**Search among crystals that contain indium for a specified value of the volume per atom**

A volume per atom of 11.747 Å³, within 0.600 Å³, is sought among 15 crystals that contain indium. For this purpose, the candidates are calculated individually with VASP 6.6.1 at the AM05 level.

The mean atomic mass of each candidate is already known and is listed in the following table.

```
candidate     structure  mean atomic mass (u)
InCuAgIr           Pmmm                119.61
ZrInCN           P4/mmm                 58.02
InRh2Ge3           Fmm2                 89.75
Sc3InN4            R-3m                 38.21
Y2AlIn3N6            Cm                 52.77
In4Cu7Pd          P-3m1                 84.21
In2AsP            P-4m2                 83.88
In2AsN             P3m1                 79.64
Al2GaInN4            Cm                 36.82
Ga2InAs3          I-4m2                 79.84
InN         zinc blende                 64.41
InAuTe2            P3m1                141.75
InCuO2             P3m1                 52.59
In2Au         CdI2 type                142.20
Li4GaIn2Bi         R-3m                 67.01
```

Earlier results for crystals that contain indium show that those with a higher mean atomic mass mostly have a larger volume per atom. This was used to guide the choice of candidates. A first calculation is performed for Li4GaIn2Bi and yields a volume per atom of 19.150 Å³. With the result above the target, Al2GaInN4 is selected next for its lower mean atomic mass of 36.82 u. This yields 11.876 Å³. As this value lies within the tolerance of the target, the search among the crystals was concluded with this candidate.